**Choice of the biaxial strain in the (001) plane for a prescribed strain normal to the plane of MgZnO2 (Pmn2_1)**

We determine the biaxial strain in the (001) plane at which the strain normal to the plane of MgZnO2 (Pmn2_1) reaches -0.6 % within 0.1 %, using SevenNet-l3i5 calculations in SevenNet. Calculations are available only at the following settings: -1, -0.5, +0.5 and +1 %.

An initial run at -1 % gives 1.3 %. The result so far is too high. Given that a crystal that is stretched in a plane usually gets thinner across it, -0.5 % is chosen next and yields 0.7 %. A linear fit to the two most recent results places the target near +0.58 %. At +0.5 %, the nearest setting available, the result is -0.7 %. As this is within tolerance of the target value, no further runs are needed.